For Ru6WMo (P-6m2), the biaxial strain in the (0001) plane that gives a volume per atom of 13.940 Å³ within 0.040 Å³ is determined with PET-OMat-S, using UPET. Only the settings -2, -1, 0, +1 and +2 % are available for runs.

A value of 14.112 Å³ results from the initial run at −1 %. The value obtained so far is too high. Since stretching a crystal usually gives it more volume, −2 % was run next, and 13.933 Å³ was obtained. With this, 13.940 Å³ is reached within the tolerance, and no further setting is tried.